We want the biaxial strain in the (10-10) plane at which the volume per atom of InN (wurtzite) reaches 15.9 Å³, within 0.1 Å³, and we find it with PBE+D3 calculations in Quantum ESPRESSO. The runs are limited to 0, +1, +2 and +3 %, and nothing in between.

Our first try is at 0 %, and it comes out at 15.7 Å³. Right now we are too low. Here the physics helps: stretching a crystal usually gives it more volume. That points us to +1 %, which gives 15.9 Å³. That falls inside the tolerance around the target, and we are done after two runs.